**Dependence of the density of AgF (CsCl type) on the biaxial strain in the (001) plane and search for a target value**

The question addressed here is which biaxial strain in the (001) plane yields a density of 8.138 g/cm³ for AgF (CsCl type), within 0.010 g/cm³. It is answered by SCAN calculations in VASP 6.6.1. The set of settings for which runs are possible is limited to -2, -1, 0, +1 and +2 %.

The search is started at +2 %, which yields 7.937 g/cm³.

The last value was found to be too low. This points to the side of +1 %, because stretching a crystal usually lowers its density, and a value of 8.006 g/cm³ was obtained with that setting.

Assuming a linear dependence between the last two points, the target would be reached at about −0.9 %. At −1 %, the nearest setting available, 8.133 g/cm³ is obtained.

The result therefore agrees with the target of 8.138 g/cm³ within the tolerance, so no further runs were made. In total, three runs were required.

The runs are summarized below in chronological order.

| strain (%) | density (g/cm³) |
|---|---|
| 2 | 7.937 |
| 1 | 8.006 |
| −1 | 8.133 |